## Finding the share of Se replaced by Te that gives TiSeS (single layer) the wanted mean nearest-neighbour distance

The question is at which share of Se replaced by Te the mean nearest-neighbour distance of TiSeS (single layer) reaches 2.498 Å, within 0.003 Å. I answered it with CHGNet 0.3.0 calculations in the chgnet package. We can only run at 0, 25, 50, 75 and 100 %, which means the closest match among those is the best we can report.

I started at 75 % and got 2.529 Å.

Too high. With only one point it isn't clear which way to move, so I tried 50 % next and got 2.505 Å.

That was a step in the right direction but too small. At 25 %, further on, the result is 2.497 Å.

That meets the target: 25 % gives 2.497 Å, against 2.498 Å, after three runs.